Out of 10 crystals that contain fluorine, one with a minimum direct gap of 5.0 eV is wanted, within 0.1 eV. The minimum direct gap of each candidate is calculated separately, with PBE+D3(BJ) in ABINIT 10.8.3. The following table gives the formation energy of the candidates, based on earlier calculations.

| candidate | formation energy (eV/atom) |
|---|---|
| RbF (rock salt) | −2.734 |
| HgIF (P-4m2) | −0.932 |
| Cs2PbF6 (Fm-3m) | −2.441 |
| Cs2SiF6 (Fm-3m) | −3.205 |
| RbF (zinc blende) | −2.623 |
| InH4NF4 (I4/mcm) | −1.569 |
| Cs2GeF6 (Fm-3m) | −2.801 |
| GaH4NF4 (I4/mcm) | −1.649 |
| RbF (CsCl type) | −2.659 |
| MgF2 (rutile) | −3.555 |

In earlier results for crystals that contain fluorine, the formation energy and the minimum direct gap mostly move in opposite directions, so that a higher formation energy tends to mean a smaller minimum direct gap. The candidates are picked with this in mind.

The first candidate is Cs2PbF6, and its minimum direct gap comes out at 3.7 eV. This is too low, so the next candidate has a lower formation energy: Cs2GeF6, whose formation energy is −2.801 eV/atom. It gives 6.1 eV. A straight line through the last two results puts the target at a formation energy of about −2.636 eV/atom. Of the candidates left, RbF (zinc blende) comes nearest, at −2.623 eV/atom, and it gives 5.0 eV. This is the crystal the search was looking for.